**A wanted ionisation energy among films that contain silicon**

Task: among 15 films that contain silicon, find one with an ionisation energy of 4.764 eV, within 0.200 eV. The ionisation energy is calculated one candidate at a time with PBEsol in VASP. Candidates and their mean nearest-neighbour distance, from earlier calculations:

| candidate | crystal structure | film | mean nearest-neighbour distance (Å) |
|---|---|---|---|
| In2Si2O7(110) | C2/m | 5.2 Å | 1.73 |
| ZrSiSeO3(110) | – | 9 Å, Se at the surface | 1.82 |
| Rb2SiF6(110) | Fm-3m | 11.9 Å | 1.97 |
| Mg5Si5Sb2As8(11-20) | – | 10 Å, Sb at the surface | 2.40 |
| Zr3Si3N6Cl2F4(010) | – | 7 Å, Cl at the surface | 1.80 |
| MgSiN2(11-20) | R3m | 6.2 Å | 1.76 |
| MgSiAs2(110) | I-42d | 4.2 Å | 2.35 |
| Mg6SiSn2(001) | Immm | 14.0 Å | 2.78 |
| Si2Sn3O10(001) | – | 8 Å, Si at the surface | 1.81 |
| Mg2SiO4(010) | Pbam | 8.8 Å | 1.84 |
| CdSiCS(11-20) | P3m1 | 10.0 Å | 2.04 |
| LaNbSi2O8(100) | I-4m2 | 3.4 Å | 1.73 |
| Al2SiGeO7(010) | Cm | 11.8 Å | 1.72 |
| Li4SiGeO6(010) | Cm | 14.2 Å | 1.75 |
| CeFeSi(100) | P4/nmm | 4.0 Å | 2.18 |

In earlier results on films that contain silicon, mean nearest-neighbour distances and ionisation energies mostly move in opposite directions: a larger mean nearest-neighbour distance, a lower ionisation energy. That guides the choice. The first candidate is Mg6SiSn2(001). Its ionisation energy comes out as 3.914 eV. Below target, so Mg5Si5Sb2As8(11-20) is chosen for its smaller mean nearest-neighbour distance of 2.40 Å. It yields 4.634 eV. Done in two runs: this crystal is the one that was looked for.